Searching among crystals with the zinc-blende structure for a given lattice parameter a

Among 12 crystals with the zinc-blende structure, which one has a lattice parameter a equal to 5.1662 Å, to within 0.0800 Å? We answer this by calculating the lattice parameter a of candidates in turn, using SCAN in GPAW.

We start from the following table, which gives the known mean atomic mass of each candidate.

| candidate | mean atomic mass (u) |
|---|---|
| SiC | 20.0 |
| HfC | 95.3 |
| SnC | 65.4 |
| SiGe | 50.4 |
| SiSn | 73.4 |
| SiPb | 117.6 |
| RbF | 52.2 |
| AlN | 20.5 |
| MgTe | 76.0 |
| AlSb | 74.4 |
| BeSe | 44.0 |
| AgI | 117.4 |

For crystals with the zinc-blende structure, earlier results indicate that the lattice parameter a is mostly larger where the mean atomic mass is higher. We let this steer the search. The search opens with RbF, which gives 6.2140 Å. To bring the value down, we move to SiC, whose mean atomic mass of 20.0 u is lower. Its result is 4.3610 Å. A straight line through the last two results puts the target at a mean atomic mass of about 34.0 u. Of the candidates left, BeSe (44.0 u) comes nearest, and it gives 5.1598 Å. This crystal is therefore the one we wanted, found after three runs.